The aim was to find the strain along [111] under uniaxial stress at which Mn4N (Pm-3m) attained a volume per atom of 9.691 Å³ within 0.007 Å³. Calculations were performed with LDA in the unnamed code. Only the settings -1.6, -0.8, 0, +0.8 and +1.6 % were available for the calculations.

The search began at -0.8 %, which gave 9.621 Å³. The result was too low, so the next setting was taken on the side indicated by the relation that stretching a crystal usually gives it more volume. +0.8 % was then calculated, giving 9.692 Å³. This met the target of 9.691 Å³ within the tolerance, completing the search after two runs.